Using MACE 0.3.16 with MACE-MPA-0+D3(BJ), runs at several values of the share of Ta replaced by Nb are made until the lattice parameter c of LiTaO3 (R3c) is within 0.010 Å of 13.900 Å. Runs are available only at the following settings: 0, 25, 50, 75 and 100 %.

A first run at 75 % yields 13.999 Å.

The value is above the target, and a single run cannot tell the direction. A second run at 100 % gives 14.051 Å.

The last two runs, joined by a straight line, give an estimate of about 27 %. The next run therefore goes to 25 %, the nearest available setting, giving 13.893 Å.

That falls within the tolerance, which completes the search in three runs.